This search finds the biaxial strain in the (11-20) plane that gives Li2TaNbO6 (R3) a volume per atom of 10.85 Å³, within 0.02 Å³. Each run is a PBEsol calculation in VASP 6.6.1. Calculations are available only at 0, +0.75, +1.5 and +2.25 %.

Starting at 0 %, the value is 10.51 Å³. The value so far is too low. Since stretching a crystal usually gives it more volume, the next run uses +0.75 %, which gives 10.62 Å³.

By a linear estimate the target lies at about +2.32 %. The run at +2.25 %, the nearest setting, gives 10.84 Å³. That result meets the target of 10.85 Å³ within the tolerance. The search stops after three runs.